This part asks at which strain along [1-100] under uniaxial stress the minimum direct gap of BN (P6_3/mmc) comes to 3.559 eV, with a tolerance of 0.009 eV. To answer this, calculations were run with rev-vdW-DF2 in Quantum ESPRESSO. Only a fixed set of settings is available for the runs, namely -3, -1.5, 0, +1.5 and +3 %.

At 0 %, the first calculation gives 3.532 eV. This is too low, and one run alone does not show which way to go, so a second run is made at +1.5 %. It gives 3.476 eV. This moved away from the target, so the next run goes in the other direction, to -1.5 %. This gives 3.579 eV. Between -1.5 % and 0 % there are no further settings to try, and the target of 3.559 eV lies between their results without either being within the tolerance. The closest result is 3.579 eV, obtained with -1.5 %. A straight line between the two points crosses the target at about -0.9 %.